To find which of 10 crystals of space group Pna2_1 reaches a formation energy of -1.170 eV/atom (within 0.040 eV/atom), candidates were run one by one with PBE in CP2K. Below are the candidates with their mean nearest-neighbour distance, obtained in earlier calculations.

| candidate | mean nearest-neighbour distance (Å) |
|---|---|
| CdP2 | 2.32 |
| WMoC | 2.10 |
| GeO2 | 1.77 |
| SnO2 | 1.97 |
| CO2 | 1.40 |
| VWC | 2.04 |
| TiWC | 2.10 |
| GaInN2 | 2.03 |
| CdSb2 | 2.85 |
| CdAs2 | 2.53 |

As earlier results for crystals of space group Pna2_1 show, a larger mean nearest-neighbour distance usually means a higher formation energy. Candidates are chosen with this in mind.

CdAs2 was calculated first and gives -0.094 eV/atom.

Next, GeO2, picked for its smaller mean nearest-neighbour distance of 1.77 Å because the last value was too high. It returns -1.502 eV/atom.

Drawing a straight line through the last two points places the target near a mean nearest-neighbour distance of 1.95 Å. SnO2 (1.97 Å) is nearest among those left and gives -1.100 eV/atom.

After three runs, the search ends without a candidate. The guiding rule and the data collected place the required mean nearest-neighbour distance between 1.77 Å and 1.97 Å, and no remaining untried candidate lies there. Closest result: SnO2, with -1.100 eV/atom.